This section describes how I searched 13 crystals of space group I4/mcm that contain oxygen for a volume per atom of 38.4 Å³ (within 0.1 Å³), computing the volume per atom for each candidate in turn with SevenNet-0 in SevenNet. The following table lists the mean atomic mass of each candidate, which was known before the search.

```
candidate  mean atomic mass (u)
GaInO3                       47
MgTiO3                       24
SnPbO3                       75
RbBa4Sb3O                   113
SrTiO3                       37
ScAlO3                       24
SrSnO3                       51
SrRuO3                       47
CaTiO3                       27
LaGaO3                       51
LaAlO3                       43
MgZrO3                       33
SrZrO3                       45
```

For crystals of space group I4/mcm that contain oxygen, earlier calculations show that the volume per atom mostly rises with the mean atomic mass: a higher mean atomic mass usually comes with a larger volume per atom. This guided my choice.

The first candidate is SrSnO3, whose volume per atom comes out as 13.8 Å³. To raise the result, I turned to RbBa4Sb3O, which has a higher mean atomic mass of 113 u. Its result is 38.4 Å³. RbBa4Sb3O meets the target with 38.4 Å³, after two runs.